For ZrSnTe4 (single layer), the share of Te replaced by S is varied until the lattice parameter a is 4.00 Å within 0.02 Å. All runs use r2SCAN in VASP 6.6.1. Runs are possible only at the following settings: 0, 25, 50, 75 and 100 %.

A first run at 25 % yields 3.91 Å. Too low. With one run the direction is unknown, so a second run is made at 75 %: 3.69 Å. A linear estimate through the last two results gives about 5 %. Nearest available is 0 %: 3.99 Å. This meets the target within the tolerance. The search ends after three runs.